Setting the density of states near the Fermi level of Si6Sn5C (Cm) by share of Sn replaced by Ge

The target is a density of states near the Fermi level of 0.362 states/eV per atom for Si6Sn5C (Cm), within 0.010 states/eV per atom. I varied the share of Sn replaced by Ge and calculated each setting with r2SCAN in VASP 6.6.1. I took structures that had already been relaxed with PBE. The runs are limited to 0, 40, 60, 80 and 100 %.

Starting at 80 %, I got 0.102 states/eV per atom. That lies below the target. A second run at 40 % was needed to find the direction. It gives 0.316 states/eV per atom.

The change went the right way but fell short. Going on to 0 % gives 0.356 states/eV per atom. That is close enough to the target of 0.362 states/eV per atom, and I stopped there.

The table below lists every run in the order it was done.

```
share replaced (%)  DOS within 0.4 eV of the Fermi level (states/eV per atom)
80                                                                      0.102
40                                                                      0.316
0                                                                       0.356
```